Finding the biaxial strain in the (100) plane that gives MoTeSe (Cm) a chosen volume per atom

At what biaxial strain in the (100) plane does the volume per atom of MoTeSe (Cm) reach 22.304 Å³, within 0.020 Å³? We answer this with calculations using LDA in CP2K. Only the following settings are available for runs: -1.5, -1, -0.5 and 0 %.

The first run, at -1 %, gives 21.998 Å³.

The value so far is too low. Since stretching a crystal usually gives it more volume, the next setting should be -0.5 %. The run at -0.5 % gives 22.151 Å³.

Drawing a straight line through the last two results, we expect the target near 0.00 %. We run at 0 %, the closest setting available, and obtain 22.309 Å³.

This result is close enough to the target of 22.304 Å³, and we stop here after three runs.